Finding a crystal with a set transverse speed of sound among crystals that contain gold

The task is to find, among 12 crystals that contain gold, one whose transverse speed of sound is 1.242 km/s, within 0.020 km/s. Candidates are calculated one after another with EAM in LAMMPS 22 Jul 2025.

From earlier calculations, the volume per atom of each candidate is already known:

| candidate | structure | volume per atom (Å³) |
|---|---|---|
| FeAu3 | C2/m | 15.49 |
| TiAu8 | I4/mmm | 17.22 |
| AuPd4 | R-3m | 15.18 |
| TiAu3Pt5 | Imm2 | 15.89 |
| AgAuPd2 | C2/m | 15.73 |
| AgAu2Pt3 | C2 | 15.62 |
| FeNi2Au | Pmma | 12.63 |
| Fe2Ni3Au3 | P-4m2 | 13.40 |
| Al12AgAu3 | Im-3m | 16.80 |
| Ag3Au | P4/mmm | 16.92 |
| AlAu3 | Cu3Au type | 16.96 |
| Ni2AgAu | P2/m | 14.37 |

The choice is guided by earlier results for crystals that contain gold, where a larger volume per atom mostly went along with a lower transverse speed of sound.

For Ag3Au, the first crystal calculated, the transverse speed of sound is 1.589 km/s. The value is above the target. A larger volume per atom is therefore sought, and TiAu8 (17.22 Å³) is calculated next, giving 1.228 km/s. The value is within the tolerance, so the search ends with this crystal after two runs.